A crystal with a Debye temperature of 139.0 K (tolerance 20.0 K) is sought among 12 crystals that contain tin. Each candidate is calculated in turn, using WC in SIESTA 5.4.2.

Already available for all candidates is the mean atomic mass:

```
candidate     structure  mean atomic mass (u)
Al3Sn              Cmmm                    50
SiSn        zinc blende                    73
Si5Sn3            P-43m                    62
Sn2SeO3            R-3m                    61
MgSnAs2           I-42d                    73
MgSnN2             R-3m                    43
ZnCdSn2Sb4          I-4                   113
GeSn               P3m1                    96
SnO           rock salt                    67
BaSrTiSnO6        F-43m                    49
AuSn          NiAs type                   158
SnPbSeS             R3m                   109
```

Previous results show that, for crystals that contain tin, the mean atomic masses and Debye temperatures mostly move in opposite directions: a higher mean atomic mass goes with a lower Debye temperature. The choice was made accordingly.

Starting with Si5Sn3, a Debye temperature of 358.5 K is obtained.

The value exceeds the target. A higher mean atomic mass is chosen, that of SnPbSeS (109 u), giving 242.7 K.

A straight line through the last two results puts the target at a mean atomic mass of about 151 u. Of those left, AuSn comes nearest (158 u) and gives 145.5 K.

With this result the search ends, since this crystal is the one being looked for.